Among 14 crystals of space group P4/mmm that contain oxygen, one is sought whose volume per atom equals 14.36 Å³ within 0.30 Å³. Each candidate is calculated in turn with SevenNet-l3i5 in SevenNet.

Before the search, the mean atomic mass of all candidates is known. The values are given below.

| candidate | mean atomic mass (u) |
|---|---|
| KLaSn2O6 | 51.1 |
| LaYTi2O6 | 42.0 |
| Ba2HfTiO6 | 59.7 |
| BaNb2PbO6 | 62.6 |
| Ca6GeSnO2 | 46.4 |
| DyBi2ClO4 | 85.0 |
| Sr2Fe2O5 | 40.8 |
| ZrHfZn2O6 | 49.6 |
| La2HfNiO6 | 61.1 |
| Y2ScAlO6 | 34.6 |
| LiZr2BiO6 | 49.4 |
| LaTiTeO2 | 69.3 |
| SrHfTi2O6 | 45.8 |
| RbNb4O5F | 50.6 |

The choice is guided by earlier results for crystals of space group P4/mmm that contain oxygen, in which a higher mean atomic mass was mostly accompanied by a larger volume per atom.

Starting with LaYTi2O6, the search obtains a volume per atom of 12.09 Å³.

The value falls short of the target. The next choice is KLaSn2O6, which has a higher mean atomic mass of 51.1 u, and the calculation gives 13.84 Å³.

Because the last result is too low, the search moves to a crystal with a higher mean atomic mass, namely Ba2HfTiO6 (59.7 u). The result is 14.04 Å³.

From the last two results, a linear estimate puts the target at a mean atomic mass of about 73.5 u. The best match among the remaining candidates is LaTiTeO2, with 69.3 u. It gives 18.93 Å³.

A linear estimate from the last two results suggests a mean atomic mass of roughly 60.3 u. The closest remaining candidate is La2HfNiO6 (61.1 u), which yields 13.14 Å³.

A straight line fitted to the previous two results reaches the target at a mean atomic mass of about 62.8 u. Of those not yet calculated, BaNb2PbO6 (62.6 u) comes nearest and yields 14.15 Å³.

This crystal meets the target of 14.36 Å³ within the tolerance, and the search ends after six runs.